For RuTe2 (Pa-3), a maximum zone-centre phonon frequency without LO shift of 210.2 cm⁻¹ is targeted, with a tolerance of 0.4 cm⁻¹. The biaxial strain in the (001) plane is varied, and each setting is calculated with PET-OMat-S in UPET. Runs could be carried out at 0, +1, +2 and +3 % and at no other setting.

At 0 %, the result is 219.1 cm⁻¹.

The first run was made at an extreme setting. Its result was too high. This left only the settings on one side as candidates. The next choice was +2 %, which gave 212.6 cm⁻¹.

The last two runs suggest, by a linear estimate, a setting of about +2.7 %. The closest available one is +3 %. It gives 210.2 cm⁻¹.

This result lies within the tolerance, so the search ends here.